Tuning the density of Ta8C5 (R-3m) by strain along [0001] under uniaxial stress

I want to know at what strain along [0001] under uniaxial stress the density of Ta8C5 (R-3m) comes to 14.355 g/cm³, within 0.010 g/cm³, and I determine this from PBE calculations run in VASP. For this check, calculations are possible at -1.5, 0, +1.5 and +3 % only, and I cannot add intermediate settings.

A first calculation at -1.5 % yields 14.636 g/cm³. Status: the value is too high. From physics, stretching a crystal usually lowers its density. I therefore ran +1.5 % next, which returned 14.458 g/cm³.

A linear estimate from the last two points puts the target near +3.2 %. I ran the closest setting, +3 %, and got 14.361 g/cm³. That is within tolerance, so I stopped there.